The aim is to find, among 8 crystals that contain fluorine, a crystal with a band gap of 3.41 eV, allowing 0.10 eV. Calculations with PBEsol in GPAW are done for one candidate after another. The crystal structures entering these calculations had been relaxed with PBE+D3(BJ) in a prior step.

For every candidate, the mean atomic mass is known in advance and is given in the following table.

| candidate | structure | mean atomic mass (u) |
|---|---|---|
| SnSbF | P-6m2 | 86.5 |
| LuAgNF | R3m | 79.0 |
| VOF3 | Pnc2 | 24.8 |
| TiBr2F2 | Cmmm | 49.1 |
| ZrF4 | Ccce | 33.4 |
| LuAgPF | R3m | 83.2 |
| BaSnF4 | P4/nmm | 55.3 |
| Ti2BrN2F | Pmm2 | 37.1 |

Earlier results give a useful pointer here: among crystals that contain fluorine, those with a higher mean atomic mass tend, in most cases, to have a smaller band gap. A first calculation on ZrF4 yields 5.53 eV. This is too high, so a crystal with a higher mean atomic mass is chosen next: BaSnF4, with a mean atomic mass of 55.3 u. It gives 3.43 eV. This crystal is therefore the one being looked for, and the search stops.